This memo tracks a search: for Ni3Cu5 (Cm), what biaxial strain in the (001) plane brings the volume per atom to 11.06 Å³ within 0.01 Å³? Each run uses PBEsol in GPAW 26.7.0. The choice is restricted to the settings we can actually run, which are 0, +0.75, +1.5 and +2.25 %.

Starting point: +2.25 %, which gives 11.18 Å³. So far the result is too high. We know that stretching a crystal usually gives it more volume, so that points to +0.75 % as the next setting. It gives 11.06 Å³. Good enough: it is inside the tolerance band around 11.06 Å³, so no further runs are needed.